This search determined the pressure at which the density of Li5NCl2 (R-3m) equalled 2.031 g/cm³ within 0.020 g/cm³, using PET-MAD-S 1.6+D3(BJ) in UPET. The runs were restricted to the following settings: 0, 3, 6 and 12 GPa.

At 0 GPa, the starting point, the result was 1.889 g/cm³. The value so far was too low. Since pressure raises the density, the next run used 6 GPa, which gave 2.129 g/cm³. A straight line through the last two runs reached the target at about 3.6 GPa. The nearest available setting, 3 GPa, gave 2.020 g/cm³. This met the tolerance, and the search stopped after three runs.